At what share of Au replaced by Pd does Au (bcc) reach a volume per atom of 16.6 Å³, within 0.1 Å³? I addressed this with a series of EAM calculations in LAMMPS. Calculations can be carried out only at the following settings: 0, 25, 50, 75 and 100 %.

I started the search at 0 %, which gave 17.3 Å³. Starting from an extreme setting gave a value that was too high. With every remaining setting on one side, 25 % was tried next, and the result was 16.6 Å³. The result agrees with the target within the tolerance, and the search was complete after two runs.